The search covers 12 crystals that contain germanium. The goal is a formation energy of -0.49 eV/atom within 0.10 eV/atom, calculated for each candidate in turn with PBE+D3 in SIESTA. We start from known values. The next table gives the volume per atom of each candidate from earlier work.

```
candidate,structure,volume per atom (Å³)
SiGeAs2O,P2_1,20.80
MgGeN2,R3m,12.38
Cs2GeF6,Fm-3m,20.48
SiGeO4,Cmmm,8.91
SiGe2SnO8,P2,9.83
Zn2SiGeN4,Pc,11.09
ZnBeGe2As2P2,C2,20.21
MgZnSiGeO6,R3,9.65
Mg2SiGeN4,Pc,11.48
Ge3Sn3N8,R3,13.41
Ge3Sn3As8,R3,26.30
Ge3SnO8,P2,10.30
```

Earlier results for crystals that contain germanium show that a larger volume per atom mostly goes with a higher formation energy. We use this to choose the next candidate. You start with SiGe2SnO8, which gives -1.82 eV/atom. Too low, so you choose Cs2GeF6, whose volume per atom is larger at 20.48 Å³. The calculation gives -2.93 eV/atom. With Cs2GeF6, the value moves the wrong way. The volume per atom does not tell the whole story, so you keep searching. Since the value falls short of the target, Ge3Sn3As8 comes next, with a larger volume per atom of 26.30 Å³. It gives 0.14 eV/atom. The result lies above the target. You move to a smaller volume per atom and pick SiGeAs2O (20.80 Å³), which yields -0.52 eV/atom. The value is close enough to -0.49 eV/atom, so this crystal is the answer.